# A wanted minimum direct gap for GaN (zinc blende) by adjusting the biaxial strain in the (110) plane

At which biaxial strain in the (110) plane does the minimum direct gap of GaN (zinc blende) reach 2.042 eV, within 0.030 eV? Runs with r2SCAN+D4 in VASP 6.6.1 answer this. Runs are restricted to 0, +1, +2 and +3 %, and the search is confined to these settings.

The first run, at +3 %, gives 1.670 eV.

The first run used the setting at one end of the range, and its result was too low. Only settings on one side remain, so the next run used +2 %, which gave 1.850 eV.

By a straight line through the last two runs, the target lies at about +0.9 %. Taking the nearest setting, +1 %, the result is 2.027 eV.

That result is within the tolerance, and the search stops after three runs.